**The share of Zn replaced by Mg required for a target density in ZnTe (zinc blende)**

To locate the share of Zn replaced by Mg that brings the density of ZnTe (zinc blende) to 5.64 g/cm³ (tolerance 0.09 g/cm³), we carried out a series of PET-OMat-S+D3(BJ) calculations with UPET. Calculations are available only at the following settings: 0, 25, 50, 75 and 100 %.

We began at 75 %, which yields 4.23 g/cm³. As the result lies below the target and a single run does not indicate which way to proceed, we tried 25 %, which gives 5.16 g/cm³. The value approached the target but did not reach it. A run further along, at 0 %, gives 5.68 g/cm³. This agrees with the target of 5.64 g/cm³ within the tolerance, and the search ends after three runs.